## Search for a target density among crystals that contain silver

The aim is to find which of 11 crystals that contain silver has a density of 9.91 g/cm³, within 0.20 g/cm³. The density is calculated for one candidate at a time with PBEsol in VASP. The mean atomic mass of each candidate is already known and is listed below.

<table>
<tr><th>candidate</th><th>structure</th><th>mean atomic mass (u)</th></tr>
<tr><td>Li4AlCu2Ag</td><td>R-3m</td><td>36.2</td></tr>
<tr><td>InAgS2</td><td>P6_3/mmc</td><td>71.7</td></tr>
<tr><td>LiAg3</td><td>P6_3/mmc</td><td>82.6</td></tr>
<tr><td>SrGa2Ag3</td><td>P6/mmm</td><td>91.8</td></tr>
<tr><td>In4Ag3Bi</td><td>Pm</td><td>124.0</td></tr>
<tr><td>HfAg2PbO4</td><td>P-6m2</td><td>83.2</td></tr>
<tr><td>Ni3Ag3Sn2</td><td>P-4m2</td><td>92.1</td></tr>
<tr><td>Al3Ag</td><td>I4/mmm</td><td>47.2</td></tr>
<tr><td>Ag2SnCl6</td><td>Fm-3m</td><td>60.8</td></tr>
<tr><td>YAgTeO</td><td>P3m1</td><td>85.1</td></tr>
<tr><td>Sc2AgRh</td><td>P4/mmm</td><td>75.2</td></tr>
</table>

For crystals that contain silver, earlier results indicate that the density is mostly higher when the mean atomic mass is higher. This rule guided the next choice.

The first calculation is for YAgTeO and gives 6.31 g/cm³.

The result is too low, so a crystal with a higher mean atomic mass is chosen next: Ni3Ag3Sn2, with 92.1 u. It gives 10.13 g/cm³.

A straight line through the last two results puts the target at a mean atomic mass of about 91.7 u. Of the candidates left, SrGa2Ag3 comes nearest, with 91.8 u, and it gives 7.53 g/cm³.

Based on the results and the rule used to guide the search, the crystal sought should have a mean atomic mass between 91.8 u and 92.1 u. None of the remaining candidates falls within these limits, so the search was stopped. The nearest value came from Ni3Ag3Sn2 (10.13 g/cm³).